# Screening crystals that contain silicon by minimum direct gap

Which of 12 crystals that contain silicon has a minimum direct gap of 8.230 eV, within 0.400 eV? The minimum direct gap is calculated with GLLB-SC in GPAW 26.7.0 for one candidate at a time. The crystal structures had been relaxed with PBE before these calculations. The table below lists the mean atomic mass, already known, for each candidate.

```
candidate           mean atomic mass (u)
SiGe5N8 (Pm)                       35.95
SiSn3O8 (P2/m)                     42.68
SiSn (zinc blende)                 73.40
SiGe (R-3m)                        50.36
SiO2 (Pna2_1)                      20.03
SnSiO4 (P-42_1m)                   35.13
SiGe (R3m)                         50.36
SiGeO4 (P2_1)                      27.45
Si3Ge5 (P-43m)                     55.93
SiO2 (R32)                         20.03
ZrHfTiSiO8 (I-4m2)                 39.47
Si3GeO8 (C2)                       23.74
```

Since earlier results for crystals that contain silicon show a higher mean atomic mass mostly going with a smaller minimum direct gap, the candidates are chosen accordingly.

The first candidate is SiO2 (R32), and its minimum direct gap comes out as 10.018 eV. Next, because the value is too high, comes SiGeO4, whose mean atomic mass of 27.45 u is higher. Its result is 7.094 eV. A straight line through the last two results puts the target at a mean atomic mass of about 24.57 u. Of those left, Si3GeO8 comes nearest (23.74 u), and it gives 8.074 eV. The crystal thus meets the target within the tolerance, and the search ended.